In this example, runs with PET-OMat-S in UPET are made at different settings of biaxial strain in the (10-10) plane until the mean nearest-neighbour distance of ZnS (P6_3mc) lies within 0.001 Å of 2.362 Å. Calculations are available only at the following settings: -2, -1, 0, +1 and +2 %.

A first calculation at 0 % gives 2.359 Å. The current value is too low, and stretching a crystal usually moves its atoms apart. Accordingly, +1 % is chosen next. It gives 2.362 Å. This agrees with the target of 2.362 Å to within the tolerance, which ends the search after two runs.